## Adjustment of biaxial strain in the (001) plane to set the minimum direct gap of TaNbAl2N4O2 (P1)

The biaxial strain in the (001) plane is sought at which TaNbAl2N4O2 (P1) has a minimum direct gap of 4.431 eV, with a tolerance of 0.009 eV. Calculations with HSE06@PBE in GPAW decide the question. All calculations use structures previously relaxed with PBE. The set of permitted settings is restricted to -2, -1, 0, +1 and +2 %.

At 0 % the calculation yields 4.382 eV. Result below target, direction unknown. Second run at +2 %: 4.287 eV. A straight line through the last two runs reaches the target at about -1.0 %. The nearest available setting is -1 %, which gives 4.425 eV. The tolerance is met, and no further runs are needed. The search took three runs.